Which of the crystals that contain silicon has the wanted volume per atom

Using PBEsol in VASP 6.6.1, I went through 8 crystals that contain silicon one at a time to find one with a volume per atom of 11.3 Å³, allowing 0.5 Å³.

Each candidate's mean atomic mass was known in advance and is given here.

```
candidate     structure  mean atomic mass (u)
Ti2TaPdSi4         Pmmm                    62
MgIn2Si2           P4mm                    62
SiC         zinc blende                    20
Nb2Co2SiGe        P-4m2                    67
Sr2Au2SiGe         Pmm2                   112
FeCoSi2            P2_1                    43
TaV2Si3C6          P3m1                    37
Co3NiSi4             R3                    43
```

Earlier results for crystals that contain silicon showed that those with a higher mean atomic mass mostly had a larger volume per atom, so I used that to guide the choice.

I started with MgIn2Si2, which gave 24.9 Å³. The result was above the target, so the next candidate needed a lower mean atomic mass. I chose SiC (20 u), which gave 10.4 Å³. That was too low, so I took a crystal with a higher mean atomic mass next: TaV2Si3C6, with a mean atomic mass of 37 u. It gave 11.2 Å³. That was it: TaV2Si3C6 came out at 11.2 Å³, meeting the target of 11.3 Å³. The search took three runs.